The aim was to identify the pressure at which Au3Ge (Fm-3m) has a lattice parameter a of 6.3864 Å, within 0.0100 Å. To this end, r2SCAN calculations were carried out with VASP. The search is limited to the values 0, 5, 10 and 15 GPa, at which calculations can be performed.

A value of 6.5093 Å resulted from the initial run at 5 GPa.
The value obtained so far was too high. Since pressure usually shortens the lattice parameters, the search moved to 10 GPa, which gave 6.4444 Å.
The target is reached at about 14.5 GPa according to a straight line through the last two results. At 15 GPa, the closest available setting, 6.3884 Å was found.
The deviation from the target of 6.3864 Å is smaller than the tolerance, and the search was stopped at this point.